A density of 4.97 g/cm³, within 0.07 g/cm³, was sought for Ga3InO6 (R3) by varying the share of Ga replaced by Al. All runs were performed with PBE in VASP. Runs are restricted to the settings 0, 33.3, 66.7 and 100 %.

The search was begun at 66.7 %, where 5.55 g/cm³ was obtained.

The result exceeds the target. Since one run cannot indicate the direction, a further run was made at 33.3 %, which yielded 6.00 g/cm³.

As the value moved away from the target, the next run was placed at 100 %, on the other side. It gave 4.98 g/cm³.

With this, the target was reached to within the tolerance after three runs in total.